# Searching crystals that contain aluminium for a wanted effective electron mass

The task is to find a crystal with an effective electron mass of 1.3 mₑ among 12 crystals that contain aluminium. A result within 0.1 mₑ counts. We run r2SCAN in the unnamed plane-wave code, one candidate at a time. Each candidate's minimum direct gap is known from earlier calculations. The table lists them.

| candidate | structure | minimum direct gap (eV) |
|---|---|---|
| AlIn6Sb7 | R3 | 0.3 |
| AlN | wurtzite | 4.9 |
| Lu2ScAlO6 | C2/m | 4.5 |
| Li3AlGa2O6 | Cm | 1.8 |
| Sc2AlGaN4 | I-4 | 3.3 |
| AlInSbAs | P3m1 | 0.3 |
| ZrAl2PbO6 | R32 | 3.1 |
| AlGaInSb3 | Cm | 0.7 |
| AlIn2AsP2 | Cm | 1.4 |
| ScAlO3 | R-3c | 4.5 |
| GaAlAs2 | P3m1 | 1.3 |
| BaTiAl2O6 | R32 | 2.0 |

For crystals that contain aluminium, past results show a trend. When the minimum direct gap is larger, the effective electron mass is mostly larger as well. We let this guide the search.

1. First up: AlInSbAs. We get an effective electron mass of 0.1 mₑ.
2. With the result below the target, the search moved to ZrAl2PbO6, whose minimum direct gap is larger at 3.1 eV, and obtained 1.3 mₑ.

So this is the crystal that matches the target of 1.3 mₑ. The search ends.